Using UPET and PET-OMAD-S, the bulk modulus is calculated for candidates from a set of 11 crystals of space group Pmmn, one at a time, until a value within 5 GPa of 274 GPa is found.

The candidates and their volume per atom, as obtained in earlier calculations:

| candidate | volume per atom (Å³) |
|---|---|
| YScN2 | 12.74 |
| MgCdO2 | 11.25 |
| CuIr | 12.97 |
| Nb2O5 | 13.94 |
| ScInN2 | 11.85 |
| TaAsP | 15.27 |
| HfTiC2 | 11.12 |
| AlAg | 16.09 |
| AlNi | 11.89 |
| Ag2PdSn | 17.13 |
| RuC2 | 9.62 |

The choice is guided by earlier results for crystals of space group Pmmn: in these, the bulk modulus is mostly lower where the volume per atom is larger.

Starting with TaAsP, the calculation yields a bulk modulus of 151 GPa.

Below target. Selecting a smaller volume per atom: RuC2, volume per atom 9.62 Å³, result 271 GPa.

The result agrees with the target of 274 GPa within the tolerance. This crystal is therefore the one sought, found after two runs.